At what biaxial strain in the (001) plane does WO3 (P4/nmm) have a density of 6.95 g/cm³, within 0.01 g/cm³? This is determined by calculation, using PBEsol in CP2K. Calculations can only be run at the following settings: -1.5, -0.75, 0, +0.75 and +1.5 %.

We began at 0 %, which gives 7.01 g/cm³.

With the current result too high, the search moves to +0.75 %, because stretching a crystal usually lowers its density. The new value is 6.95 g/cm³. This is within tolerance of the target, so the search ends after two runs.